**Screening sheets that contain selenium for a particular electron affinity**

Among 15 sheets that contain selenium, the search is for a crystal with an electron affinity of 4.873 eV, allowing 0.050 eV. Each candidate's electron affinity is computed in turn with HSE06 in VASP. The atomic positions and cell shapes come from a prior relaxation at the r2SCAN level. Earlier calculations provide the band gap of each candidate, as listed below.

| candidate | band gap (eV) |
|---|---|
| MoTeSe | 1.6 |
| ZrSe2 | 1.3 |
| Sc4Te3Se3 | 1.3 |
| Bi2Sb4TeSe8 | 1.0 |
| W3Se4S2 | 2.1 |
| TiPt2TeSe4S | 0.7 |
| Mo2SeS3 | 2.1 |
| Bi2Sb4Te3Se6 | 1.1 |
| Bi2Sb4Te6Se3 | 1.0 |
| PtSnSe2S2 | 2.1 |
| Bi5SbSe9 | 1.2 |
| Pt3Se4S2 | 2.0 |
| Pt3Te2Se2S2 | 1.3 |
| GeSnSe4 | 0.9 |
| SnSe2 | 1.5 |

The choice of candidates is guided by a trend seen in earlier results for sheets that contain selenium, in which a larger band gap is mostly accompanied by a smaller electron affinity.

The first candidate is MoTeSe, whose electron affinity comes out as 3.739 eV.

The result falls short of the target, and the search turns to a smaller band gap. The choice is GeSnSe4, at 0.9 eV, which yields 5.444 eV.

A linear estimate from the last two results gives a band gap of about 1.1 eV. Bi2Sb4Te3Se6 is nearest among those left. Its band gap is 1.1 eV, and it gives 4.703 eV.

Since the value is too low, the next candidate should have a smaller band gap. Bi2Sb4TeSe8, with 1.0 eV, gives 4.875 eV.

The result identifies this crystal as the one sought, which concludes the search.